# Electron affinity of Bi2Te2Se (single layer) as a function of biaxial strain in its plane

The task: find the biaxial strain in its plane at which the electron affinity of Bi2Te2Se (single layer) comes to 4.631 eV, within 0.020 eV. The runs use PBEsol+D3(BJ) in GPAW 26.7.0. Before these calculations, the crystal structures had been relaxed with another method, PBEsol. For this search, the available settings are -0.8, 0, +0.8 and +1.6 %. Values in between cannot be calculated.

First try: 0 %. This gives 4.370 eV.

This falls short of the target. A single point cannot show the way. At +0.8 %, the second run gives 4.507 eV.

By a straight line through the last two points, the target lies at about +1.52 %. The run at +1.6 %, the nearest setting, gives 4.638 eV.

This is within the tolerance. The search ends.